The question considered here is which of 11 crystals of space group R3m that contain nitrogen has a maximum zone-centre phonon frequency without LO shift of 562.2 cm⁻¹, within 20.0 cm⁻¹. The maximum zone-centre phonon frequency without LO shift is calculated for one candidate at a time with GFN1-xTB in tblite 0.8.0.

Earlier calculations provide the mean nearest-neighbour distance for every candidate. These values are given in the following table.

| candidate | mean nearest-neighbour distance (Å) |
|---|---|
| AlB4N5 | 1.58 |
| HfTi3C3N | 2.12 |
| In5As4N | 2.49 |
| B4P3N | 1.83 |
| In4AsP2N | 2.46 |
| AlB3P2N2 | 1.82 |
| B5P3N2 | 1.75 |
| GaIn3BN5 | 1.97 |
| Al2Ga3As4N | 2.32 |
| In4As2PN | 2.45 |
| B2AsN | 1.72 |

Within crystals of space group R3m that contain nitrogen, earlier calculations show that a lower maximum zone-centre phonon frequency without LO shift mostly accompanies a larger mean nearest-neighbour distance. Candidates are chosen with this in mind.

The search begins with AlB3P2N2. Its maximum zone-centre phonon frequency without LO shift is calculated to be 869.2 cm⁻¹. Since the value is too high, HfTi3C3N is calculated next, its mean nearest-neighbour distance (2.12 Å) being larger. The result is 605.2 cm⁻¹. As the result exceeds the target, the next candidate should have a larger mean nearest-neighbour distance. Al2Ga3As4N, with 2.32 Å, gives 430.1 cm⁻¹. The search ends without a match. From the results so far and the rule that guided the search, the wanted crystal should have a mean nearest-neighbour distance between 2.12 Å and 2.32 Å. None of the untried candidates falls in that range. The closest result was that of HfTi3C3N, at 605.2 cm⁻¹.